I want the biaxial strain in the (0001) plane at which the density of SiC (R3m) reaches 3.22 g/cm³, within 0.01 g/cm³. I calculate it with SevenNet-0 in SevenNet 0.13.0. The available settings are -1, 0, +1 and +2 %, and nothing in between.

I start at 0 %. It gives 3.17 g/cm³. I need to correct a value that is too low. Given that stretching a crystal usually lowers its density, the setting to try is -1 %. It yields 3.22 g/cm³. That is within the tolerance, so I stop here.